We want to find the pressure at which CuSn3 (C2/m) has a lattice parameter b of 3.214 Å, give or take 0.005 Å. The runs use PBEsol in GPAW. You can choose from 0, 2, 4 and 6 GPa. Other settings cannot be run.

Our first setting is 0 GPa, which gives 3.254 Å. So far the value is too high, and pressure usually shortens the lattice parameters. That points to 2 GPa as the next setting, and it gives 3.211 Å. This meets the target within the tolerance. The search took two runs in total.